Here the goal is a minimum optical phonon frequency of 135.65 cm⁻¹, to within 6.00 cm⁻¹, among 12 crystals of space group F-43m. I did the calculations one by one with r2SCAN in GPAW.

For each candidate I already had the mean atomic mass, shown in this table.

```
candidate  mean atomic mass (u)
LiMgPtSn                     86
LiMgAgSn                     64
Li2GaIr                      69
Li2CdIr                      80
LiMgPdSn                     64
Cu2AgSb                      89
Sc2CuSn                      68
Li2AlPd                      37
LiMgAuSn                     87
Li2InPd                      59
Fe2CoGe                      61
Li2CuPb                      71
```

I chose the next candidate using a trend from earlier results: for crystals of space group F-43m, a higher mean atomic mass mostly means a lower minimum optical phonon frequency.

For Li2CuPb, my first candidate, the minimum optical phonon frequency is 120.66 cm⁻¹. The value is too low, so Sc2CuSn is tried next for its lower mean atomic mass of 68 u. It gives 50.19 cm⁻¹. That result for Sc2CuSn goes against the trend, so the mean atomic mass alone doesn't decide it. I continued from this point. To bring the value up, Li2AlPd is chosen for its lower mean atomic mass (37 u). Result: 198.68 cm⁻¹. Since the value is too high, the next choice is Li2InPd, whose mean atomic mass is higher at 59 u. The result is 135.72 cm⁻¹. That does it: Li2InPd gives 135.72 cm⁻¹, close enough to 135.65 cm⁻¹. It took four runs.